## Finding the share of Nb replaced by Sb that gives NbO (Pm-3m) a desired volume per atom

The question here is at which share of Nb replaced by Sb the volume per atom of NbO (Pm-3m) reaches 15.0 Å³, within 0.2 Å³. Calculations with PBEsol in the unnamed code are used to answer it. Calculations are available only at the following settings: 0, 16.7, 66.7, 83.3 and 100 %.

The search opens with a run at 0 %, which gives 12.3 Å³. The opening run was placed at the edge of the range of settings. Its result fell short of the target, which leaves only the settings on one side to explore. Moving to 16.7 % gives 13.0 Å³. From a linear estimate based on the last two runs, the target should be reached near 64 %. The closest setting we can use is 66.7 %, and it yields 15.1 Å³. The result lies within the tolerance of the target value, so no further runs are needed.